# Selection of a crystal with a given density from crystals of space group C2/m

Objective: identify which of 13 crystals of space group C2/m has a density of 12.7 g/cm³, within 0.5 g/cm³. The density is calculated for one candidate at a time with PBEsol in VASP. Candidates and their known mean atomic mass:

| candidate | mean atomic mass (u) |
|---|---|
| Li3GaIn2O6 | 35 |
| In4GeO8 | 51 |
| Ta4Co7Ni | 100 |
| Ti2FeS4 | 40 |
| HfTi2MoC4 | 52 |
| Sn5TeSe4 | 104 |
| AlInSe3 | 76 |
| Au4Mo | 177 |
| Mg4HfTiO8 | 32 |
| SnPb4Te5 | 159 |
| V3MoO8 | 31 |
| TiW4 | 157 |
| Hf2N2O | 80 |

Earlier results for crystals of space group C2/m show that those with a higher mean atomic mass mostly have a higher density. This guides the choice of candidates.

Starting with Ti2FeS4, the calculation yields a density of 4.5 g/cm³.

The value is too low. Sn5TeSe4, with its higher mean atomic mass of 104 u, is calculated next and yields 6.3 g/cm³.

To raise the result, Au4Mo is chosen, whose mean atomic mass is higher (177 u). Its value is 17.6 g/cm³.

Assuming a linear relation between the last two points gives 145 u. The remaining candidate closest to this in mean atomic mass is TiW4 (157 u). Its value is 16.7 g/cm³.

Search terminated without result. From the results so far and the search rule, the sought crystal should have a mean atomic mass between 104 u and 157 u. None of the untried candidates falls in this interval. Closest value obtained: 16.7 g/cm³, for TiW4.